**On the choice of biaxial strain in the (0001) plane that gives Zr2HfCrN4 (R3m) a desired density**

This section follows a search for the biaxial strain in the (0001) plane that gives Zr2HfCrN4 (R3m) a density of 8.64 g/cm³, within 0.02 g/cm³, the density being calculated with PBE in VASP 6.6.1. The search is confined to the settings -2, -1, 0, +1 and +2 %, since these are the only ones at which a run can be made.

Starting at 0 %, one obtains 8.73 g/cm³. It is known that stretching a crystal usually lowers its density. With the current value too high, this fixes the side on which the search must continue, and the run with +1 % returned 8.63 g/cm³. The value is within the tolerance, so the search stops at this point.